Target effective electron mass in crystals of space group P-6m2: candidate search

Among 14 crystals of space group P-6m2, one with an effective electron mass of 0.174 mₑ ± 0.020 mₑ is sought. Each candidate is calculated in turn, using PBEsol in Quantum ESPRESSO 7.5.

The table below lists the minimum direct gap of every candidate, taken from earlier calculations.

```
candidate	minimum direct gap (eV)
SrAgCO3F	1.791
Ba2TlPCl2	0.634
KBaGeO3F	2.884
Ca3SeS2	2.453
KSrSiO3F	2.967
Ca3Te2Se	2.358
Na2LiCuTe2	0.689
Sc2GaInO6	2.616
Ba3Te2Se	1.967
Na3LiS4	1.054
Sr3Te2Se	2.333
Cs3BrCl2	4.484
KSr2AsBr2	0.582
CsPbHCO3	1.141
```

Guide for the choice: in earlier results on crystals of space group P-6m2, those with a larger minimum direct gap mostly had a larger effective electron mass.

Candidate 1, Na2LiCuTe2: effective electron mass 0.089 mₑ. The value is too low. CsPbHCO3, with a larger minimum direct gap of 1.141 eV, comes next and gives 0.168 mₑ. This crystal satisfies the search for 0.174 mₑ. Total: two runs.